Finding the biaxial strain in the (11-20) plane at which Zn2SiSnO6 (R3) has the volume per atom we want

The goal is a volume per atom of 10.312 Å³ for Zn2SiSnO6 (R3), within 0.020 Å³. We look for the biaxial strain in the (11-20) plane that gives it. The runs use rigid-ion Morse in LAMMPS 22 Jul 2025. There are runs at 0, +1.2, +2.4 and +3.6 %. Those are the only settings we can use.

The first run is at 0 %. It gives 9.864 Å³. Right now we are too low. From physics, stretching a crystal usually gives it more volume. So the next run should use +2.4 %. That run gives 10.144 Å³. The last two runs define a straight line. That line reaches the target around +3.8 %. So we go to +3.6 %, which gives 10.298 Å³. That is close enough to the target. The search took three runs.